This example searches 14 crystals of space group Cm that contain nitrogen for an effective electron mass of 0.321 mₑ, within 0.040 mₑ. Using VASP with PBEsol, we calculate the candidates one by one. These calculations start from structures that had been relaxed with PBE, not with the method used for the values themselves.

For each candidate, the band gap is known from earlier calculations:

| candidate | band gap (eV) |
|---|---|
| ZrTi5N4O6 | 1.6 |
| HfSiN2O | 3.1 |
| HfSi3Ge2N8 | 1.4 |
| YAlGa4N6 | 1.9 |
| ScAl2GaB2N6 | 2.6 |
| Hf2Si3GeN8 | 1.9 |
| Al3GaB2N6 | 3.9 |
| AlGaIn2N4 | 0.7 |
| AlGa4InN6 | 1.5 |
| Y2In3BN6 | 0.4 |
| ScAlIn4N6 | 0.7 |
| Sc2AlGaB2N6 | 2.6 |
| Al2GaInN4 | 1.7 |
| GaAl3N4 | 3.3 |

The choice is guided by earlier results for crystals of space group Cm that contain nitrogen. In these, a larger band gap mostly comes with a larger effective electron mass.

Our first choice is Sc2AlGaB2N6, and its effective electron mass turns out to be 1.097 mₑ. This is too high, so a crystal with a smaller band gap comes next: AlGaIn2N4, with 0.7 eV. It gives 0.099 mₑ. A straight line through the last two results puts the target at a band gap of about 1.1 eV. Of the remaining candidates, HfSi3Ge2N8 comes nearest, with 1.4 eV, and gives 0.315 mₑ. That is close enough to 0.321 mₑ, and the search ends with this crystal.